The question is which of 10 crystals that contain zirconium has a density of states near the Fermi level of 0.26 states/eV per atom, to within 0.03 states/eV per atom. Candidates are calculated one after the other with PBEsol in GPAW 26.7.0.

The starting point is the mean nearest-neighbour distance of each candidate, taken from earlier calculations. The table lists them.

| candidate | mean nearest-neighbour distance (Å) |
|---|---|
| ZrInNi2 (Heusler) | 2.695 |
| Zr3VC4 (Pm-3m) | 2.276 |
| ZrHfWC3 (P3m1) | 2.244 |
| ZrHfC2 (P4/mmm) | 2.320 |
| Zr2Ir (I4/mcm) | 2.783 |
| Zr2InC (P6_3/mmc) | 2.496 |
| Zr2Ga6C (Fm-3m) | 2.340 |
| ZrTiGe2 (P2/m) | 2.652 |
| ZrHfC2 (R-3m) | 2.317 |
| ZrMoSe5 (I4mm) | 2.397 |

In crystals that contain zirconium, the density of states near the Fermi level has mostly increased with the mean nearest-neighbour distance in earlier results. The search relies on this tendency when choosing candidates. The first candidate is Zr3VC4. Its density of states near the Fermi level comes out as 0.34 states/eV per atom. Too high a value calls for a smaller mean nearest-neighbour distance. The candidate ZrHfWC3, with 2.244 Å, is calculated next and gives 0.25 states/eV per atom. With this result the sought crystal is found. The search is complete.